The aim is to find, among 13 crystals that contain zinc, one with a minimum direct gap of 3.35 eV (tolerance 0.20 eV). Each candidate is calculated in turn with HSE06 in the unnamed code. Structures were not relaxed at this level but taken from an r2SCAN relaxation. The mean atomic mass of each candidate is already known:

```
candidate     structure  mean atomic mass (u)
Zn5Cd2Te7           R3m                   103
ZnSe        zinc blende                    72
MgZnCd2O4          P3m1                    47
Zn2CdS3            Imm2                    57
Ca5ZnO6            Amm2                    30
HfZnF6              R-3                    45
ZnTe             P6_3mc                    96
ZnGeN2           Pna2_1                    42
Mg3ZnSe4          P-43m                    57
TiZnO3              R-3                    32
ZnSe                R3m                    72
ZnSiO3              R-3                    28
Zn2CdHgSe4          R3m                    95
```

Previous results for crystals that contain zinc say that a higher mean atomic mass mostly means a smaller minimum direct gap, at least within this group. The search relies on that.

The calculated minimum direct gap of Zn2CdHgSe4, the first candidate, is 1.01 eV.

Too low. Moving to a lower mean atomic mass, I ran ZnSe (zinc blende) (mean atomic mass 72 u) and got 2.42 eV.

Below target, so the next candidate has a lower mean atomic mass: Zn2CdS3 at 57 u. It gives 2.77 eV.

Linear estimate from the last two points: mean atomic mass about 32 u. Nearest candidate left: TiZnO3 at 32 u. Result: 4.80 eV.

A linear estimate through the last two runs gives about 50 u in mean atomic mass. The closest candidate not yet run is MgZnCd2O4, at 47 u. It gives 1.53 eV.

From a straight-line estimate the target should lie at a mean atomic mass of about 39 u. Next is ZnGeN2 (42 u), giving 3.26 eV.

That is close enough to 3.35 eV to be within the tolerance, so this crystal is the one sought.